Calculations with PBEsol in VASP 6.6.1 were used to determine at which pressure the density of KSnI2Br (Amm2) came to 4.25 g/cm³, within 0.05 g/cm³. Only the settings 0, 1.5, 3 and 6 GPa were available for the runs.

At 0 GPa, the first run gave 3.70 g/cm³. The result up to this point had been too low. As pressure raises the density, 3 GPa lay on the side that should correct this, and it gave 4.23 g/cm³. The search was therefore finished, having reached 4.25 g/cm³ within the tolerance.